### Tuning the minimum direct gap of ZnSe (zinc blende) by strain along [110] under uniaxial stress

At which strain along [110] under uniaxial stress does the minimum direct gap of ZnSe (zinc blende) reach 1.231 eV, within 0.009 eV? Calculations with PBEsol in VASP answer the question. Calculations are available only at 0, +1.5, +3 and +4.5 %.

At +1.5 %, the first calculation gives 1.169 eV.
The result lies below the target. Since one run cannot show the direction, a second one is made at 0 %. It yields 1.233 eV.
This meets the target: at 0 % the value is 1.233 eV, close enough to 1.231 eV. The search took two runs.